The workflow calculates the maximum zone-centre phonon frequency without LO shift of 12 crystals of four elements, one at a time. It stops when a result lies within 30.00 cm⁻¹ of 372.58 cm⁻¹. The calculations use PET-MAD-S 1.6 in UPET 0.3.1.

Earlier calculations provide the starting data. The table lists the bulk modulus for each candidate.

```
candidate           bulk modulus (GPa)
AlInB2P4 (R3m)                    97.5
LiCuIBr (P3m1)                    30.0
Li5GaTeN2 (P4/mmm)                38.3
Ti3Mo3C2N4 (P3m1)                284.7
TaNb2CN2 (P-6m2)                 266.5
Tl2CuAgTe4 (I-4)                  42.9
AlIn2As2P (Imm2)                  63.3
GeSn2Te2Se (P3m1)                 27.6
NaTlGeF6 (F-43m)                  35.1
AlB3P2N2 (Amm2)                  164.0
ZnGaCuSb2 (Pmmm)                  61.6
MgZnCd2S4 (P3m1)                  61.6
```

The choice of candidates is guided by earlier results for crystals of four elements. In these, the maximum zone-centre phonon frequency without LO shift is mostly higher when the bulk modulus is higher.

Candidate one is Tl2CuAgTe4. It yields 168.58 cm⁻¹. This result is too low. The next candidate therefore has a higher bulk modulus. It is AlInB2P4, with a bulk modulus of 97.5 GPa. Its result is 747.93 cm⁻¹. Since the value is too high, the next crystal needs a lower bulk modulus. ZnGaCuSb2 has a bulk modulus of 61.6 GPa. Its calculated value is 202.39 cm⁻¹. The linear estimate through the last two points is a bulk modulus of about 72.8 GPa. No remaining candidate matches it exactly. AlIn2As2P is nearest, at 63.3 GPa, and gives 377.47 cm⁻¹. This crystal meets the tolerance. The search among candidates is complete.